**Screening of point defects in crystals that contain silicon by maximum gap near the Fermi level**

Which of 9 point defects in crystals that contain silicon has a maximum gap near the Fermi level of 3.424 eV, within 0.100 eV? The maximum gap near the Fermi level is calculated for one candidate at a time, with PBEsol in VASP 6.6.1. Earlier calculations give the change in volume per atom for every candidate. These values are listed here.

```
candidate  crystal structure                                                             defect  change in volume (%)
Si4Ge                    R3m                                         Sn-doped, cell of 30 atoms                 1.610
Ti3SiO8                P-4m2                                         As-doped, cell of 24 atoms                 4.033
SiGeO4                C222_1                                         Al-doped, cell of 24 atoms                 3.563
Si3GeO8                 C2/m                                          N-doped, cell of 36 atoms                 0.601
SiSn             zinc blende                                         Ge-doped, cell of 32 atoms                -1.453
SiO2                    P2_1                                         Sb-doped, cell of 36 atoms                 2.212
Si2Ge                  P-3m1  P-doped, +1% biaxial strain in the (0001) plane, cell of 24 atoms                -1.445
MgZnSi2O6                 R3                                         Bi-doped, cell of 40 atoms                 7.709
Si3N4                  I-43d                                                            6.25% C                 1.204
```

For point defects in crystals that contain silicon, earlier results link change in volume per atom and maximum gap near the Fermi level. A larger change in volume per atom mostly means a larger maximum gap near the Fermi level. The next candidate is chosen on that basis.

Candidate 1 is Sn-doped Si4Ge. The calculated maximum gap near the Fermi level is 0.362 eV.

Too low. So the next pick has a larger change in volume per atom. Bi-doped MgZnSi2O6, with 7.709 %, gives 3.355 eV.

The target was 3.424 eV. This crystal meets it. No further candidates are needed.